For 11 crystals of two elements, the question is which one reaches a band gap of 0.69 eV within 0.09 eV. One candidate after another is calculated with WC, using Quantum ESPRESSO. The calculations start from structures previously relaxed with PBEsol.

For all candidates, the mean atomic mass is known already, as listed here.

| candidate | structure | mean atomic mass (u) |
|---|---|---|
| W3Mo | P2/m | 161.87 |
| LiC | P6_3/mmc | 9.48 |
| ZrS2 | P4_2/nmc | 51.78 |
| CoAg | P4/mmm | 83.40 |
| Si3N4 | P6_3/m | 20.04 |
| Ni3Pd | Cmmm | 70.62 |
| TiO2 | I4_1/amd | 26.62 |
| GaP | zinc blende | 50.35 |
| KO | P-62m | 27.55 |
| SnO2 | P2_13 | 50.24 |
| Ir3Ru4 | P3m1 | 140.13 |

Earlier results for crystals of two elements show that those with a higher mean atomic mass mostly have a smaller band gap, and this guides the choice.

The first candidate is CoAg, with a calculated band gap of 0.00 eV.

A lower mean atomic mass is needed after this low result, and ZrS2, at 51.78 u, is calculated next, giving 0.70 eV.

In total two runs were needed to find the crystal that was looked for.